We determine, through calculations with PBE in Quantum ESPRESSO 7.5, the biaxial strain in the (010) plane at which the in-plane stress of GaIn4Sb4P (Cm) equals -1.6 GPa within 0.2 GPa. Only the settings -2, -1, +1 and +2 % were available for the calculations, and any answer must be drawn from them.

The first run, at -1 %, gives -0.9 GPa. The value so far was too high. Because more stretching needs more tensile stress, the next run used -2 %, which gave -1.7 GPa.

At -2 %, the value of -1.7 GPa satisfies the target of -1.6 GPa, which completes the search in two runs. By interpolation between the runs, the setting for exactly -1.6 GPa is about -1.88 %.